We want the biaxial strain in the (001) plane at which Nd2CuO4 (I4/mmm) has a mean nearest-neighbour distance of 2.127 Å, within 0.002 Å. To find it, runs are made with PBEsol in VASP. Runs are possible at -1.5, -0.75, 0, +0.75 and +1.5 % and at no other settings.

A first calculation at 0 % yields 2.148 Å. As things stand the result is too high. We know that stretching a crystal usually moves its atoms apart, and this points towards -0.75 %. That setting gives 2.138 Å. Drawing a straight line through the last two results, we expect the target at about -1.57 %. The nearest setting we can use is -1.5 %. It gives 2.127 Å. This is within the tolerance of the target, and the search is complete.